Among 15 crystals that contain zirconium, an effective hole mass of 0.77 mₑ, within 0.08 mₑ, is sought. Each candidate is calculated in turn with LDA in VASP. Earlier calculations provide the minimum direct gap listed below for each candidate.

```
candidate	structure	minimum direct gap (eV)
ZrHfGe2O8	I-4m2	4.09
ZrPbBi2O6	R3	2.25
ZrTi2Pb3O9	P4/mmm	1.51
BaSrZrTiO6	Pmmm	2.39
Zr2HfTiO8	Pmm2	2.82
ZrSi5N8	Pm	2.72
ZrHf3O8	P2/m	3.74
ZrTiGe2O6	I4mm	2.42
ZrSi5C6	P3m1	0.68
Sr3ZrTi2O9	Cmmm	2.45
ZrSiC2	R3m	0.94
ZrTi2Pb3O9	Cmmm	1.99
ZrTi2GeO8	Cm	2.65
Sr2CaZr3O9	Cmmm	3.52
ZrHfNi2Sn2	R3m	0.91
```

Earlier results for crystals that contain zirconium show that a larger minimum direct gap mostly goes with a larger effective hole mass. This guides the choice of candidates.

The first candidate is ZrTi2GeO8, with an effective hole mass of 2.32 mₑ. This is too high, so the next candidate has a smaller minimum direct gap: ZrSi5C6, with 0.68 eV. It gives 0.26 mₑ. Following a linear estimate, the target should lie at a minimum direct gap of about 1.17 eV. No remaining crystal is closer to this than ZrSiC2, at 0.94 eV. Its result is 0.75 mₑ. This meets the target within the tolerance, so the search ends here with this crystal.